The question here is which biaxial strain in the (11-20) plane brings the minimum direct gap of GaAlN2 (P3m1) to 3.08 eV within 0.02 eV. It is answered with r2SCAN calculations in VASP. At settings other than -1.5, -0.75, 0, +0.75 and +1.5 %, no runs could be done.

Starting at 0 % gives a value of 3.38 eV. This lies above the target. To find out which way to go, a second run is made at -0.75 %, and it gives 3.44 eV.

The direction was wrong. A run on the other side, at +0.75 %, gives 3.24 eV. A straight line through the last two runs reaches the target at about +1.95 %. The nearest available setting is +1.5 %, which gives 3.09 eV. This is within the tolerance, so the search ended after four runs.